Which of 10 crystals of three elements had a minimum direct gap of 0.8 eV, within 0.1 eV? To find out, we calculated the minimum direct gap of one candidate at a time, using PW91 in PySCF 2.15.1. We did not relax the structures in this step. They had already been relaxed with PBEsol. Before starting, we collected the known mean atomic mass of each candidate in a table.

| candidate | mean atomic mass (u) |
|---|---|
| Si3GeC4 (P3m1) | 25.6 |
| HfNiSn (half-Heusler) | 118.6 |
| AlGa3P4 (Pmm2) | 45.0 |
| YGaP2 (P3m1) | 55.1 |
| InBiS3 (R3c) | 84.0 |
| SrZrO3 (cubic perovskite) | 45.4 |
| Si3PbC4 (P3m1) | 42.4 |
| ZnCdTe2 (P3m1) | 108.2 |
| PbTiO3 (Amm2) | 60.6 |
| Si3SnC4 (P3m1) | 31.4 |

Our choice was guided by earlier results for crystals of three elements. In those, a higher mean atomic mass had mostly come with a smaller minimum direct gap. The first candidate was PbTiO3, and its minimum direct gap came out as 2.2 eV. The last value was too high, so we looked for a higher mean atomic mass. With 108.2 u, ZnCdTe2 fit, and it gave 0.8 eV. This was the crystal we had been looking for, so the search stopped here.